**Finding a target effective hole mass among crystals that contain scandium**

Target: an effective hole mass of 2.10 mₑ ± 0.10 mₑ, among 14 crystals that contain scandium. Each effective hole mass is calculated individually with PBEsol in Quantum ESPRESSO.

The table lists the band gap of each candidate, taken from earlier calculations.

```
candidate          band gap (eV)
Sc2AlInO6 (R3)               3.8
ScAl2InSe6 (R3)              1.3
LaSc2S4I (P4/mmm)            0.7
YScN2 (P-4m2)                1.7
Sc2BN3 (P6_3mc)              2.3
ScGaB2N4 (P-42m)             2.2
Sc2Al3InN6 (P31m)            2.6
ScAl3N4 (P-43m)              3.2
Sc4InN5 (C2/m)               0.7
ScInSi2O7 (C2/c)             3.6
Sc2ZrPbO6 (R32)              2.3
Sc4Al3GaN8 (Pm)              0.6
Sc5InN6 (Cm)                 1.1
ScInSiGeO7 (P1)              3.3
```

The choice of candidate follows a trend seen in earlier results for crystals that contain scandium: a larger band gap mostly comes with a larger effective hole mass.

The first candidate is ScAl3N4, with an effective hole mass of 1.96 mₑ.

Below the target, so the search turns to a larger band gap. ScInSiGeO7, at 3.3 eV, yields 2.06 mₑ.

With this result, the sought crystal is found and the search is complete.